Which of 12 crystals that contain potassium has a band gap of 2.78 eV, within 0.10 eV? Calculations with LDA in the unnamed plane-wave code, one candidate at a time, can find out.

Earlier calculations already give the volume per atom of each candidate, as the table shows.

```
candidate         structure  volume per atom (Å³)
KLiTaNbO6                R3                  11.8
Rb2KNb3O9              P3m1                  12.8
K2TaNbO6             P4/mmm                  12.4
KCdF3      cubic perovskite                  15.9
KNbO3                   R3m                  12.4
CsK4                   C2/m                  69.9
KAu5                 P6/mmm                  20.1
KNaTaNbO6                R3                  12.1
KNaGa3               I4/mmm                  23.9
K2Ga3                I4/mmm                  25.3
KNa3Ga6                I4mm                  22.9
K3NaGa6                I4mm                  24.4
```

Earlier results for crystals that contain potassium show that those with a larger volume per atom mostly have a smaller band gap, which helps guide the choice. The search starts with K2TaNbO6, which gives 1.61 eV. To bring the value up, a crystal with a smaller volume per atom is chosen: KLiTaNbO6, at 11.8 Å³. It gives 2.84 eV. That matches the target of 2.78 eV, so this crystal is the one sought.